Mean nearest-neighbour distance of AlP (zinc blende) as a function of biaxial strain in the (110) plane

PET-MAD-S 1.6 calculations in UPET 0.3.1 locate the biaxial strain in the (110) plane that gives AlP (zinc blende) a mean nearest-neighbour distance of 2.3772 Å, within 0.0020 Å. We can run calculations only at -1.2, 0, +1.2 and +2.4 %.

The first run, at 0 %, gives 2.3712 Å. The current result is too low, and stretching a crystal usually moves its atoms apart. The search therefore tries +1.2 % next and obtains 2.3781 Å. This lies within the tolerance around the target of 2.3772 Å, so the search stops after two runs. An interpolation between runs puts the exact value of 2.3772 Å near +1.04 %.